Which of 11 crystals that contain iron has a density of states near the Fermi level of 1.051 states/eV per atom, within 0.020 states/eV per atom? The density of states near the Fermi level is computed one candidate at a time with PBE in Quantum ESPRESSO. Candidates and their known mean atomic mass:

```
candidate     structure  mean atomic mass (u)
LiFeAs           P4/nmm                  45.9
CrFeB8             C2/m                  19.4
FeCo2Ni            Cmmm                  58.1
FePb              P2_13                 131.5
MnFe2Ni            P4mm                  56.3
Fe3Ni2           I4/mmm                  57.0
Ga2Fe3Co3Ag2       P4mm                  70.0
TaFeNiPt           P4mm                 122.6
NaLiFe2O4          P2/m                  25.7
ZnFeNiSn           P4mm                  74.7
Fe3Co2Pd           Cmmm                  65.3
```

Among crystals that contain iron, those with a higher mean atomic mass have mostly had a higher density of states near the Fermi level in earlier results. That guides which candidate to try. The first candidate is LiFeAs, with a density of states near the Fermi level of 0.599 states/eV per atom. As the value fell short of the target, TaFeNiPt, whose mean atomic mass is higher at 122.6 u, was calculated next and gave 0.950 states/eV per atom. Too low. A higher mean atomic mass should help, so the next candidate is FePb, with a mean atomic mass of 131.5 u. It gives 1.053 states/eV per atom. That is the one, so no further candidates need to be checked.